The target is a lattice parameter a of 5.8837 Å for Ti2Te2C (I4/mmm), within 0.0030 Å. The setting to vary is share of Te replaced by Se. Each run uses optB88-vdW in CP2K 2026.2. The settings at which a calculation may be performed are restricted to 0, 25, 50, 75 and 100 %.

The search begins at 50 %. There the value is 5.8445 Å. The value is below the target. The direction is not yet known. A second run at 25 % gives 5.8731 Å.

Progress, but not enough. The next run goes further, to 0 %. The result is 5.8856 Å. The target is 5.8837 Å, and this is within the tolerance. We stop here.